The target is an electron affinity of 3.02 eV, with a tolerance of 0.10 eV. The candidates are 11 films with (100) faces. The electron affinity comes from PBE0@PBE calculations in GPAW, one crystal at a time. Structures were relaxed beforehand with PBEsol. For each candidate, the band gap is known from earlier calculations. The values follow.

```
candidate,crystal structure,film,band gap (eV)
BaSrZr2O6(100),I-42m,5.8 Å,5.81
KLiZnS2(100),I-4m2,5.9 Å,3.06
Zr3Se2O4(100),–,"8 Å, Se at the surface",3.77
Cd4HgTe5(100),I-4,15.4 Å,2.10
Si2Ge2AsN3O2(100),–,"10 Å, As at the surface",3.06
BaHCl(100),–,"9 Å, Ba at the surface",5.36
Si2Ge2PN3O2(100),–,"10 Å, P at the surface",3.73
RbAsC2N2(100),–,"9 Å, As at the surface",3.89
AlGaInN3(100),P2_1,9.8 Å,3.20
TeSe5(100),C2,5.3 Å,1.50
BaHfTe3(100),Pnma,12.0 Å,2.02
```

Earlier results for films with (100) faces show that a larger band gap mostly goes with a smaller electron affinity. This guides the choice of candidates.

The first candidate is TeSe5(100). Its electron affinity comes out at 4.98 eV. The result is above the target. The next candidate should have a larger band gap. AlGaInN3(100), at 3.20 eV, gives 3.46 eV. A linear estimate from the last two results gives a band gap of about 3.69 eV. The closest remaining candidate is Si2Ge2PN3O2(100), at 3.73 eV. The result is 2.99 eV. The target is met by Si2Ge2PN3O2(100), whose value is 2.99 eV.